**SrAlSiH (P3m1) and the share of Sr replaced by Ba needed for a target band gap**

We look for the share of Sr replaced by Ba that brings the band gap of SrAlSiH (P3m1) to 0.827 eV, within 0.008 eV, using r2SCAN calculations in VASP 6.6.1. The structures come from an earlier relaxation with PBEsol. Only the settings 0, 33.3, 66.7 and 100 % are available for calculation.

The first run, at 100 %, gives 0.925 eV. No setting lies past the first one, and that first run gives a value that is too high. The search therefore turns to the remaining side and tries 33.3 %, which produces 0.832 eV. That meets the target of 0.827 eV within the tolerance, so no further runs are needed.